At which strain along [110] under uniaxial stress does the density of MoB (I4_1/amd) reach 8.656 g/cm³, within 0.008 g/cm³? Calculations with PBEsol in VASP answer this. Calculations can only be carried out at the following settings: -1, 0, +1 and +2 %.

We start at 0 %. The result is 8.711 g/cm³. The value so far is too high. Since stretching a crystal usually lowers its density, the next setting to try is +2 %, which gives 8.609 g/cm³. A straight line through the last two runs reaches the target at about +1.1 %. The nearest available setting is +1 %, which gives 8.661 g/cm³. This is within the tolerance of the target, so the search ends here.

Here are all the runs in the sequence in which they were done.

```
strain (%)	density (g/cm³)
0	8.711
2	8.609
1	8.661
```